**Screening of crystals that contain hafnium for a target density**

Target: a density of 7.54 g/cm³, within 0.20 g/cm³, among 12 crystals that contain hafnium. Each candidate is calculated separately with r2SCAN in VASP. The mean atomic mass of each candidate is already known:

```
candidate	mean atomic mass (u)
HfNbRe2 (C2/m)	161.0
ZrHfTiSe6 (P3m1)	87.9
SrCaHfTiO6 (F-43m)	45.0
Hf2TiCN2 (P3m1)	74.1
Hf3Mo3C2N4 (P-3m1)	75.3
HfSe (WC type)	128.7
HfCoNiSi2 (P4/nmm)	70.5
ZrHf5N6 (P-6m2)	89.0
Li2HfTeO6 (R3)	41.6
HfTiV4H8 (I-4)	31.3
Hf3VWC5 (R3m)	83.0
ZrHfSn2O8 (Pm)	52.9
```

The selection uses a trend seen in earlier results for crystals that contain hafnium: a higher mean atomic mass mostly comes with a higher density.

The search begins with Hf2TiCN2, for which the calculated density is 11.00 g/cm³. The result is too high. HfTiV4H8, with a lower mean atomic mass of 31.3 u, follows and gives 6.67 g/cm³. By a linear estimate, the target corresponds to a mean atomic mass of roughly 39.9 u. Of those left, Li2HfTeO6, at 41.6 u, is the closest and yields 6.57 g/cm³. The result for Li2HfTeO6 moved away from the target, against the rule of thumb. The mean atomic mass is therefore not all that counts. The search continues. Since the result falls short of the target, the search turns to SrCaHfTiO6, whose mean atomic mass is higher, at 45.0 u. Its result is 5.90 g/cm³. Contrary to the rule, SrCaHfTiO6 lies further from the target than the previous candidate, so the mean atomic mass does not determine the result alone. Since the result falls short of the target, the search turns to HfCoNiSi2, whose mean atomic mass is higher, at 70.5 u. Its result is 8.88 g/cm³. A straight line through the last two results puts the target at a mean atomic mass of about 59.0 u. Of the remaining candidates, ZrHfSn2O8 comes nearest (52.9 u). It gives 7.53 g/cm³. This crystal satisfies the tolerance for the target value 7.54 g/cm³, which ends the search after six runs.